**Screening crystals that contain silver for a wanted bulk modulus**

Goal: among 10 crystals that contain silver, find one whose bulk modulus is 148 GPa, allowing 5 GPa either way. We run PBEsol in VASP for one candidate at a time. The table below lists the formation energy for each candidate, as found in earlier calculations.

```
candidate      structure  formation energy (eV/atom)
Ga2CuAgSe4           I-4                     -0.4285
Tl2CuAgTe4           I-4                     -0.0707
K2AgBr3            P-3m1                     -1.3352
Y2TlAg           Heusler                     -0.4157
Ag3Pt           P6_3/mmc                      0.0282
Cu3Ag         Cu3Au type                      0.0746
CsAg2Br3            Cmcm                     -0.9230
Sc2CuAgS4          I-42m                     -1.1382
Rb2NaTi2AgO6          C2                     -2.2668
ScInAg2          Heusler                     -0.3588
```

The choice is guided by a trend seen in earlier results for crystals that contain silver: the ones with a higher formation energy mostly have a higher bulk modulus.

The first candidate, Y2TlAg, gives 70 GPa. To bring the value up, we choose a crystal with a higher formation energy, namely Cu3Ag (0.0746 eV/atom). The result is 151 GPa. This one is close enough to 148 GPa: Cu3Ag gives 151 GPa. That makes two runs altogether.